### Finding the biaxial strain in the (0001) plane that gives TaNbAg2O6 (R3) a chosen band gap

I tried to determine the biaxial strain in the (0001) plane at which TaNbAg2O6 (R3) reaches a band gap of 3.39 eV, allowing a deviation of 0.04 eV. All runs were done with HSE06 in VASP. The crystal structures used here had already been relaxed with PBEsol. My calculations are limited to the settings -3, -1.5, 0, +1.5 and +3 %.

My first run, at 0 %, gave 3.20 eV.

With the value too low and only one point so far, I needed a second run to see the trend. At +3 % I got 3.49 eV.

A straight line through the last two runs reaches the target at about +2.0 %. The nearest setting I could use was +1.5 %, and it gave 3.38 eV.

The result is within the tolerance, which ended the search after three runs.